For NbS2 (single layer), we searched for the biaxial strain in its plane that brings the minimum optical phonon frequency to 205.89 cm⁻¹, allowing a deviation of 0.80 cm⁻¹, using PBEsol as implemented in VASP 6.6.1. Runs are available at 0, +1, +2 and +3 % and at no other settings.

Our first calculation was done at 0 %. It yields 216.26 cm⁻¹. Because the first run was already at a limit of the range and came out too high, the remaining choices all fall on one side. +2 % was next in line and produced 206.10 cm⁻¹. That result lies within the tolerance, and no further runs were needed. The search took two runs in total.